Here we search for the pressure that gives La2NiSnO6 (P4/mmm) a change in volume per atom of -3.031 %, within 0.200 %. Each run is a calculation with MACE-MPA-0 in MACE 0.3.16. Only the settings 3, 6, 9 and 12 GPa can be used for the runs, so we have to pick from this list.

The calculation at 3 GPa comes first and gives -1.666 %.

Here is what we know so far: the first run used the end of the range, and its value is too high. The remaining settings all lie on one side of it. Trying 6 GPa next, we get -3.155 %. Good, that lies within the tolerance of the target value. The search ends here.